The aim of this search is the pressure that brings the density of GeSn (wurtzite) to 5.68 g/cm³ within 0.01 g/cm³. All runs use PBEsol in Quantum ESPRESSO 7.5. My runs are restricted to 0, 0.5, 1 and 1.5 GPa.

My first calculation was at 0.5 GPa. The result is 5.64 g/cm³. The value so far was too low. Since pressure raises the density, I moved to 1.5 GPa, on the side this points to, and obtained 5.74 g/cm³. From a straight line through the two most recent points, the target should be near 0.90 GPa. Running at 1 GPa, the closest available setting, gives 5.69 g/cm³. This meets the target within the tolerance, so I concluded the search after three runs.